This search covers 8 crystals of space group P321, and the aim is a formation energy of −0.8645 eV/atom within 0.0200 eV/atom. Candidates are calculated one by one with PET-OMAD-S in UPET.

Already known for all candidates, the mean atomic mass is listed below.

```
candidate  mean atomic mass (u)
Cs3Sb2Cl9                 68.66
Rb3Sb2Cl9                 58.50
TaNbN2                    75.47
Ta3NbV2N6                 68.47
Ta3Nb2VN6                 71.97
K3Sb2Cl9                  48.56
Zn3Cu5Au4                108.48
Hf3W3C2N4                 97.25
```

Earlier results for crystals of space group P321 show that those with a higher mean atomic mass mostly have a higher formation energy, and this guides the choice.

The first candidate is Rb3Sb2Cl9, with a formation energy of −1.4171 eV/atom. Too low. Next comes TaNbN2, whose mean atomic mass is higher, at 75.47 u, and its result is −1.3110 eV/atom. The value lies below the target, so the search turns to a higher mean atomic mass and takes Hf3W3C2N4, at 97.25 u. This gives −0.8622 eV/atom. Here the search stops, since this crystal meets the target within the tolerance.